Using SevenNet-l3i5 in SevenNet 0.13.0, we searched for the biaxial strain in the (110) plane at which Si (diamond) has a strain normal to the plane of 1.148 %, within 0.100 %. Only -1.6, -0.8, +0.8 and +1.6 % are available as settings for the runs.

The run at -0.8 % gives 0.583 %.

It is known that a crystal that is stretched in a plane usually gets thinner across it. The result so far was too low, so the next setting was -1.6 %. This gave 1.190 %. This lies within the tolerance, which ends the search after two runs.